The task is to find, among 10 crystals that contain nitrogen, one with a band gap of 2.58 eV to within 0.10 eV. Candidates are calculated one by one with r2SCAN+rVV10 in VASP. Before these calculations, the structures were relaxed with PBEsol. For all candidates the mean atomic mass is available in advance:

```
candidate          mean atomic mass (u)
Ga3As2N (Cmc2_1)                  62.17
ZrHf2WN4 (P2/m)                   86.01
HfTi3CN (Amm2)                    58.02
AlGa5N6 (P3m1)                    38.30
YAl2GaN4 (Cm)                     33.58
ZrTaNb4N6 (P3m1)                  60.65
In4N3Cl3 (Cm)                     60.77
Ga3InBi2N6 (P31m)                 68.83
ScInN2 (P3m1)                     46.95
Zr3Si3N8 (R3)                     33.57
```

For crystals that contain nitrogen, earlier calculations indicate that the band gap is mostly smaller where the mean atomic mass is higher. The selection of candidates follows this trend.

The first candidate is Ga3InBi2N6, with a band gap of 0.00 eV.

With the result below the target, YAl2GaN4 follows, having a mean atomic mass of 33.58 u, which is lower. Its result is 2.60 eV.

With the target of 2.58 eV met within the tolerance, the search ends here, after two runs, with this crystal.